Finding the pressure that gives AlBN2 (P-3m1) a desired density

To find out which pressure gives AlBN2 (P-3m1) a density of 2.289 g/cm³, within 0.008 g/cm³, we carry out a series of PBE+D3(BJ) calculations in Quantum ESPRESSO. Calculations are available only at the following settings: 0, 0.5, 1 and 2 GPa.

Starting at 0 GPa, the result is 2.224 g/cm³. With the result too low, we can rely on a simple physical fact: pressure raises the density. The setting that this suggests next is 0.5 GPa, and it gives 2.271 g/cm³. That moved in the right direction without reaching the target. A run further on, at 1 GPa, gives 2.311 g/cm³. Neither 0.5 GPa nor 1 GPa gives a result within the tolerance, although the target of 2.289 g/cm³ lies between their results. Since they are neighbouring settings, there is nothing left to try. We report 0.5 GPa as the closest, with 2.271 g/cm³, and note that a straight line between the two results reaches the target near 0.73 GPa.